**Finding the biaxial strain in the (0001) plane at which CsRbMg2Cl6 (P-6m2) reaches a target band gap**

Question: at which biaxial strain in the (0001) plane does the band gap of CsRbMg2Cl6 (P-6m2) reach 4.879 eV, within 0.006 eV? Calculations with PBEsol in GPAW answer it. A prior relaxation with PBE supplies the structures used here. Runs are possible only at -3, -2, -1 and 0 %.

The first run, at 0 %, gives 4.764 eV. The opening run takes an extreme setting. Its value comes out too low, so only the settings on one side stay in play. Next is -2 %, which gives 4.845 eV. A straight line through the last two results puts the target at roughly -2.8 %. At -3 %, the nearest setting available, the value is 4.883 eV. That is within the tolerance. The search ends after three runs.